We calculate the density of 8 crystals of space group Pn-3m one by one with SevenNet-0 in SevenNet until one reaches 4.54 g/cm³ within 0.10 g/cm³. For every candidate, the mean atomic mass is known in advance. The table lists it.

| candidate | mean atomic mass (u) |
|---|---|
| Zn3P2 | 52 |
| Cu2O | 48 |
| Mg3Bi2 | 98 |
| Mg3Sb2 | 63 |
| V2MnGa2Ni3 | 59 |
| Mg3P2 | 27 |
| Ag2O | 77 |
| Mg3As2 | 45 |

Earlier results for crystals of space group Pn-3m show that those with a higher mean atomic mass mostly have a higher density, and this guides the choice.

The first candidate is V2MnGa2Ni3, and its density comes out at 8.13 g/cm³. To bring the value down, we take Mg3P2, a crystal with a lower mean atomic mass of 27 u. The result is 2.02 g/cm³. The linear estimate through the last two points is a mean atomic mass of 40 u. The nearest candidate still open is Mg3As2, with 45 u. The result is 3.07 g/cm³. The last value lies below the target, so the next candidate needs a higher mean atomic mass. We choose Zn3P2 (52 u), which gives 4.59 g/cm³. The result identifies this crystal as the one sought, which completes the search.